Which share of Ir replaced by Rh gives AlIr (CsCl type) the wanted density

Question: for which share of Ir replaced by Rh is the density of AlIr (CsCl type) equal to 7.9 g/cm³, within 0.3 g/cm³? I settle it with calculations at the PBE level in VASP. Only the following settings can be computed: 0, 33.3, 66.7 and 100 %.

I start at 0 %, which gives 13.3 g/cm³. Starting from the extreme setting gave a value that is too high, so I move inward to 33.3 %. The result is 11.5 g/cm³. I draw a straight line through the last two results. It meets the target near 100 %, so I run at 100 %, the closest setting, and get 8.0 g/cm³. This satisfies the tolerance, so no further run is needed.